### Tuning the density of Pt2Se3S (P3m1) by changing the share of Se replaced by Te

Suppose we need the density of Pt2Se3S (P3m1) to be 10.025 g/cm³, to within 0.020 g/cm³. At which share of Se replaced by Te does that happen? Calculations with LDA in SIESTA can tell us. In this tutorial, the only settings we can run are 0, 33.3, 66.7 and 100 %.

At 0 %, the first run comes out at 9.630 g/cm³.

With the first run at the end of the range and its value too low, the settings on one side are all that is left. The run with 66.7 % gives 10.027 g/cm³.

This result is close enough to the target of 10.025 g/cm³, and the search stops here after two runs.